Search log for MgNi3O4 (Pm-3m): which pressure gives a density of 6.258 g/cm³, with a tolerance of 0.009 g/cm³? Each point is a PBEsol calculation in VASP 6.6.1. We can run at 0, 1.5, 3 and 6 GPa, with nothing in between.

A first run is made at 0 GPa and gives 6.211 g/cm³.

Because pressure raises the density, a value that is too low means stepping toward 1.5 GPa. Result: 6.256 g/cm³.

Close enough to 6.258 g/cm³. Done after two runs.